Target: a lattice parameter a of 9.336 Å ± 0.010 Å for Ga2O3 (Ia-3). Setting varied: pressure. Method: PBE, run in VASP. Only the settings 0, 5, 10 and 20 GPa are available for runs.

Starting at 0 GPa, the result is 9.415 Å.

5 GPa is chosen next, because the value is too high and pressure usually shortens the lattice parameters. It gives 9.333 Å.

This matches the target of 9.336 Å within the tolerance, so the search ends after two runs.